**Which value of the shear strain between [001] and [110] gives C (diamond) the required band gap**

Let us find the shear strain between [001] and [110] at which C (diamond) reaches a band gap of 5.744 eV, to within 0.005 eV. We try settings one at a time, calculating each with VASP at the evGW0@r2SCAN level. The structures used here were relaxed beforehand with r2SCAN. Keep in mind that results can be obtained for 0, +1.12, +2.25 and +3.38 % only, so those are the settings we can check.

The first run, at 0 %, gives 5.762 eV. We began at one end of the range and got a value above the target. The search can only continue in one direction now. Trying +1.12 % gives 5.745 eV. This is within the tolerance, so the search ends here.